In this section I look for the biaxial strain in the (010) plane that brings the volume per atom of WMo (Cmmm) to 16.091 Å³, within 0.040 Å³, with calculations done in VASP at the LDA level. Only the settings 0, +1.5, +3 and +4.5 % were available for the runs.

At 0 %, the first calculation gives 15.322 Å³. Physics gives a clear hint here: stretching a crystal usually gives it more volume. With the value too low, the next setting to try was +3 %, and it produced 15.851 Å³. Drawing a straight line through the last two results, the target would be reached at about +4.4 %. The closest setting available is +4.5 %, and it gives 16.095 Å³. This meets the target of 16.091 Å³ within the tolerance, which brought the search to an end.